## Screening crystals that contain calcium by formation energy

The target is a formation energy of −1.975 eV/atom with a tolerance of 0.100 eV/atom, among 12 crystals that contain calcium. Calculations use r2SCAN in VASP, one candidate at a time. Earlier calculations give the mean nearest-neighbour distance of each candidate:

| candidate | structure | mean nearest-neighbour distance (Å) |
|---|---|---|
| Ca2ZrTiO6 | Fm-3m | 2.12 |
| Ca6Sb2AsN | Fm-3m | 2.69 |
| CaMgMn3O8 | Cm | 1.92 |
| CaWSe4 | I4_1/a | 2.45 |
| CaHfPb2O6 | P4mm | 2.15 |
| CaVO3 | Cmcm | 1.89 |
| Ca2Mg4Bi3Sb | P3m1 | 2.98 |
| SrCaZrHfO6 | F-43m | 2.22 |
| CaMgC2O6 | R-3 | 1.48 |
| SrCaSn2O6 | Pmma | 2.13 |
| CaGe2PbO6 | Fm-3m | 2.06 |
| CaAlSbO | P6_3mc | 2.15 |

Earlier calculations on crystals that contain calcium show mean nearest-neighbour distances and formation energies rising mostly together: a larger mean nearest-neighbour distance tends to come with a higher formation energy. The search relies on this.

The first calculation, for CaWSe4, gives a formation energy of −0.827 eV/atom. The last result is above the target, so CaMgMn3O8 follows, whose mean nearest-neighbour distance of 1.92 Å is smaller. It yields −2.447 eV/atom. Drawing a straight line through the last two points gives a mean nearest-neighbour distance of about 2.07 Å for the target. CaGe2PbO6, with 2.06 Å, is the nearest remaining candidate and gives −1.982 eV/atom. With this result, the crystal fits the target of −1.975 eV/atom, and no further candidates are needed. The search took three runs.